Finding a wanted density among crystals of space group I4/mmm

This search asks which of 10 crystals of space group I4/mmm reaches a density of 8.1 g/cm³, within 0.2 g/cm³. The density is computed for a single candidate at each step, with PW91 in VASP.

We already have the mean atomic mass for all candidates, as listed below.

```json
[
  {"candidate": "CoNi2Si6", "mean atomic mass (u)": 38.31},
  {"candidate": "Al6CoNi2", "mean atomic mass (u)": 37.58},
  {"candidate": "CoNi2Ge6", "mean atomic mass (u)": 68.01},
  {"candidate": "CoNi2Sn6", "mean atomic mass (u)": 98.73},
  {"candidate": "Fe", "mean atomic mass (u)": 55.84},
  {"candidate": "Li5BrCl4", "mean atomic mass (u)": 25.64},
  {"candidate": "CaC2", "mean atomic mass (u)": 21.37},
  {"candidate": "LaC2", "mean atomic mass (u)": 54.31},
  {"candidate": "LaRu2P2", "mean atomic mass (u)": 80.60},
  {"candidate": "LaCu2Si2", "mean atomic mass (u)": 64.43}
]
```

For crystals of space group I4/mmm, earlier results suggest a simple guide: a higher mean atomic mass usually comes with a higher density.

First up is LaRu2P2. Its density is 7.5 g/cm³. That is too low, so the next candidate should have a higher mean atomic mass: CoNi2Sn6, with 98.73 u. It gives 8.0 g/cm³. This crystal is the one we were looking for, and the search stops here.